The task is to find the biaxial strain in the (010) plane at which the density of AlAgO2 (Pna2_1) reaches 5.359 g/cm³, within 0.010 g/cm³. Calculations with PBEsol in GPAW 26.7.0 answer this. Calculations are available only at -2.4, -1.2, 0, +1.2 and +2.4 %.

Run 1 is at +1.2 % and gives 5.416 g/cm³. A result that is too high calls for a change of setting. The change is chosen because stretching a crystal usually lowers its density. +2.4 % is taken next. It yields 5.363 g/cm³. The result matches the target of 5.359 g/cm³ within the tolerance. No further run is needed.